Which pressure gives C (P6_3/mmc) the wanted lattice parameter c

Finding the pressure at which the lattice parameter c of C (P6_3/mmc) is 5.94 Å, within 0.03 Å, took several rev-vdW-DF2 calculations in Quantum ESPRESSO 7.5, which I describe below. Bear in mind that the calculations can be set up at 0, 2, 4 and 8 GPa and at no other settings.

The first run, at 0 GPa, gave 6.58 Å. The value so far was too high, and since pressure usually shortens the lattice parameters, the next setting had to lie on the side that corrects this. I chose 2 GPa, which gave 6.34 Å. From a linear estimate based on the last two runs, the target should lie near 5.3 GPa, so I went to the nearest available setting, 4 GPa, and got 6.17 Å. A linear estimate from the last two runs gives roughly 6.7 GPa, and since 8 GPa is the nearest available setting, I ran that and obtained 5.93 Å. Since this lies within the tolerance, the search was complete after four runs.